This memo covers a search through 15 crystals that contain niobium for a density of 4.54 g/cm³, with a tolerance of 0.30 g/cm³. I run PET-OMat-S calculations in UPET on one candidate at a time.

The table below gives the known mean atomic mass of each candidate.

```
candidate   structure  mean atomic mass (u)
NbTeS           F-43m                    84
Ta3NbC4        P4/mmm                    85
TaNbSb2          Imm2                   129
ErNbO4          I-4m2                    54
K2TaNbO6       P4/mmm                    45
NbVO5              Cm                    32
TiNbS4           Cmmm                    45
NbAl10W           R-3                    46
Zr3Hf2NbN6       P3m1                    67
Li2NbBiO6        Amm2                    41
Nb2C             R-3m                    66
Nb3Co4Ag         R-3m                    78
HfTa4NbC6        P3m1                    89
Nb8As3P5           Cm                    70
NbVBi2O8        I-4m2                    57
```

Among crystals that contain niobium, a higher mean atomic mass has mostly gone with a higher density in earlier results, so I chose the next candidate on that basis.

For NbVO5, the first candidate, I get 3.85 g/cm³.

Below the target, so next comes K2TaNbO6, whose mean atomic mass is higher at 45 u. It gives 5.64 g/cm³.

From the last two runs, a straight line reaches the target at a mean atomic mass of about 37 u. I took Li2NbBiO6 (41 u), the nearest one left, and got 4.42 g/cm³.

The result meets the target value 4.54 g/cm³, so this is the crystal I was looking for.